The question taken up next concerns BN (wurtzite): which shear strain between [1-100] and [11-20] gives it a band gap of 6.43 eV, to within 0.01 eV? It is settled by calculations with HSE06 in the unnamed plane-wave code. Calculations are available at 0, +1.12, +2.25 and +3.38 % and at no other settings.

We begin at 0 %, where the calculation yields 6.52 eV. The first run was placed at one end of the range of settings, and its result came out too high. Only settings on one side are left to try, so the search moves to +1.12 %, which gives 6.47 eV.

According to a straight line through the two most recent results, the target lies at about +2.0 %. Since the nearest setting available is +2.25 %, the next run is made there and gives 6.43 eV. Since this falls within the tolerance, the search is complete.

Gathered here, in the order of their execution, are all the runs described in this section.

| strain (%) | band gap (eV) |
|---|---|
| 0 | 6.52 |
| 1.12 | 6.47 |
| 2.25 | 6.43 |